# Matching a wanted volume per atom within a set of crystals of space group I4/mmm

The target is a volume per atom of 20.8 Å³, within 0.7 Å³, and the candidates are 8 crystals of space group I4/mmm. Calculations with PBE in VASP are run for one of them at a time.

The following table shows the mean atomic mass, which is known for every candidate.

```
candidate	mean atomic mass (u)
Zr4Al2C	61.55
Tb4WO	139.26
AuSi2	84.38
Ga3S2	54.66
Pb3Te2Se	159.30
Pd2Ir	135.02
Si4C	24.87
Ti2SnTe3	99.54
```

We are guided by earlier results for crystals of space group I4/mmm, in which those with a higher mean atomic mass mostly show a larger volume per atom.

The search begins with Ti2SnTe3, whose volume per atom turns out to be 30.7 Å³.

Since the value is too high, we pick a candidate with a lower mean atomic mass. That is Ga3S2, at 54.66 u, which yields 20.9 Å³.

This is the crystal we were looking for, and the search ends here.